## GaP (R-3m): locating the biaxial strain in the (11-20) plane that yields a chosen mean nearest-neighbour distance

Using PBE+D4 in CP2K 2026.2, runs on GaP (R-3m) are made at several values of biaxial strain in the (11-20) plane until the mean nearest-neighbour distance comes to 2.2907 Å, within 0.0010 Å. No settings other than -1, 0, +0.5 and +1 % could be computed in this series.

The series began at 0 %, with a result of 2.2813 Å.
Since the value so far is too low and stretching a crystal usually moves its atoms apart, the search continued with +1 %. This run gave 2.2904 Å.
The result agrees with the target of 2.2907 Å within the tolerance, so no further runs are needed. The search took two runs.